We searched for the share of Ga replaced by In that brings the ionisation energy of GaTe (single layer) to 5.615 eV within 0.006 eV, calculating each setting with HSE03 in VASP. All structures were relaxed with r2SCAN before these calculations. The available runs are restricted to 0, 33.3, 50, 83.3 and 100 %, and intermediate settings were not computed.

The first run, at 100 %, gives 5.733 eV. With the first run at an extreme setting giving too high a value, there was only one way to go, and 50 % was run next, giving 5.680 eV. The change was in the right direction but too small, and the next run, at 0 %, goes further. It gives 5.617 eV. The result falls within the tolerance, so no further runs are needed. In total the search took three runs.